The task is to find, among 10 crystals that contain scandium, a crystal whose minimum direct gap is 2.009 eV. A deviation of 0.090 eV is allowed. The calculations use PBE in VASP 6.6.1, one crystal after another.

Earlier calculations give the mean nearest-neighbour distance of each candidate. They are listed below.

| candidate | structure | mean nearest-neighbour distance (Å) |
|---|---|---|
| ScIn3N4 | P3m1 | 2.1547 |
| Sc3Zn2InO8 | Cm | 2.0453 |
| YSc6InN8 | Cmmm | 2.2631 |
| Sc2CdSi2O8 | P-3c1 | 1.7432 |
| YScAlN3 | P2_1 | 1.9987 |
| Sc2GaInN4 | I-4m2 | 2.1847 |
| Sc2AlInN4 | Cmmm | 2.1845 |
| Sc4AlInN6 | Pmmn | 2.1779 |
| Mg2ScTaO6 | Pmm2 | 1.9274 |
| Sc3Al4GaN8 | R-3m | 2.1026 |

Among crystals that contain scandium, a larger mean nearest-neighbour distance mostly goes with a smaller minimum direct gap. This is known from earlier results, and it guides our choice.

1. First we calculate Sc3Al4GaN8. This gives 1.333 eV.
2. The value falls short of the target. Next is YScAlN3, with a smaller mean nearest-neighbour distance, namely 1.9987 Å. The calculation gives 2.312 eV.
3. A straight line through the last two results puts the target at a mean nearest-neighbour distance of about 2.0309 Å. Of the crystals left, Sc3Zn2InO8 comes nearest, with 2.0453 Å. It gives 2.228 eV.

After three runs, the search ends without a match for 2.009 eV. The mean nearest-neighbour distance we need lies between 2.0453 Å and 2.1026 Å. This follows from the results and the rule that guided the search. No untried candidate lies in that window. The closest value we found was 2.228 eV, for Sc3Zn2InO8.